Which of 13 crystals of space group Imm2 that contain sulfur has a band gap of 1.683 eV, within 0.090 eV? The band gap is calculated with mBJ in VASP 6.6.1, one candidate at a time. The crystal structures were relaxed beforehand with PBE, a different method from the one used for these values. For every candidate, the mean atomic mass is already available:

```
candidate	mean atomic mass (u)
Zn7Te2Se2S3	69.07
CdHg4Te4S	145.72
Zn4CdSe4S	72.19
Zn3SO2	43.37
Na2Bi2SeS3	79.89
Cd5TeSeS3	86.48
Sc2GeTe3S	82.49
CdHg4Se4S	126.27
Cd7Te2Se2S3	92.59
Sn3TeSeS	99.13
GeAs2Te3S	91.05
Na2BiSbSeS3	68.98
GeBi2Te3S	129.35
```

Among crystals of space group Imm2 that contain sulfur, earlier results show that a higher mean atomic mass mostly goes with a smaller band gap. We use this to choose the next candidate.

The search begins with Zn7Te2Se2S3, whose band gap is 2.223 eV.

That is too high, so the next candidate should have a higher mean atomic mass: Cd5TeSeS3, with 86.48 u. It gives 1.623 eV.

Here the search ends, since this is the crystal we wanted.